# Biaxial strain in the (001) plane as a handle on the mean nearest-neighbour distance of BiF3 (Pnma)

The question is at which biaxial strain in the (001) plane the mean nearest-neighbour distance of BiF3 (Pnma) reaches 2.2780 Å, within 0.0020 Å. I answered it with PBE calculations in VASP. Keep in mind that runs are only possible at -4.5, -3, -1.5 and 0 %, so the answer has to be one of those settings.

Starting at 0 %, the result is 2.3234 Å. The current value is too high, and stretching a crystal usually moves its atoms apart. That makes -3 % the sensible next step. It gave 2.2928 Å.

A straight line through the last two runs hits the target at about -4.5 %. The nearest setting available is -4.5 %, which gives 2.2769 Å. That sits within the tolerance of the target, so no further runs are needed. Total: three runs.